# Screening crystals that contain lead by band gap

The question is which of 13 crystals that contain lead has a band gap of 2.4 eV, to within 0.1 eV. We answer it with r2SCAN calculations in the unnamed code, one candidate at a time.

Earlier calculations report the mean nearest-neighbour distance of all candidates, and the table below summarises these values.

| candidate | structure | mean nearest-neighbour distance (Å) |
|---|---|---|
| SiGeSnPb5 | P222 | 2.80 |
| In3Ru2Pb | Pmna | 2.76 |
| Sr2ZrPbO6 | I4/m | 2.19 |
| TaRuPb2O6 | P4/mmm | 2.12 |
| Ba2SnPbO6 | I4/m | 2.22 |
| Fe2CoPb | F-43m | 2.64 |
| HfTi2Pb3O9 | Cm | 2.01 |
| PbSe2 | Fd-3m | 2.83 |
| SrSn2PbO6 | I-42m | 2.17 |
| Pb4Te3Se | R3m | 3.08 |
| HfPb3O8 | Immm | 2.11 |
| WPbO4 | I4_1/a | 1.92 |
| HfTi2Pb3O9 | Cmmm | 2.09 |

Among crystals that contain lead, a larger mean nearest-neighbour distance mostly goes with a smaller band gap in earlier results. We use this trend to choose the next candidate. For TaRuPb2O6, the first candidate, we obtain a band gap of 0.0 eV. This is too low, so we turn to a crystal with a smaller mean nearest-neighbour distance: WPbO4, with 1.92 Å, gives 3.7 eV. The straight line through the last two results meets the target at a mean nearest-neighbour distance of about 1.99 Å, so HfTi2Pb3O9 (Cm), with 2.01 Å, comes next. It gives 2.6 eV. The last two results place the target at a mean nearest-neighbour distance of about 2.03 Å on a straight line. Nearest among the remaining crystals is HfTi2Pb3O9 (Cmmm) (2.09 Å), which gave 2.5 eV. With this result, the search finds the crystal that matches the target of 2.4 eV.